## Finding the pressure that gives Ge2BiSb3Te8 (Cm) a wanted volume per atom

Calculations with PBE in VASP 6.6.1 are used to determine the pressure at which the volume per atom of Ge2BiSb3Te8 (Cm) comes to 30.07 Å³, within a tolerance of 0.10 Å³. In answering it, we can draw only on calculations at 0, 1.5, 3 and 4.5 GPa, the settings at which runs are possible.

The first run, at 3 GPa, gives 29.16 Å³.

The result up to this point is too low. It is known that pressure lowers the volume per atom, so the setting has to be shifted accordingly, and with 1.5 GPa the calculation gives 30.00 Å³.

That is within the tolerance around the target of 30.07 Å³, which brings the search to an end.